For SnC (P6_3mc), the minimum direct gap is to be brought to 1.69 eV, within 0.02 eV, by varying the biaxial strain in the (0001) plane. Calculations with PW91 in PySCF 2.15.1 supply the values. All structures had been relaxed with PBEsol before these calculations. No setting other than -1.6, -0.8, 0, +0.8 and +1.6 % is available for a run.

The search begins at 0 %, which gives 1.79 eV.

The result lies above the target. To learn which way to move, a second run is made at +1.6 %. It gives 1.53 eV.

A straight line through the last two runs reaches the target at about +0.62 %. The nearest available setting is +0.8 %, which gives 1.68 eV.

This meets the tolerance. The search is complete.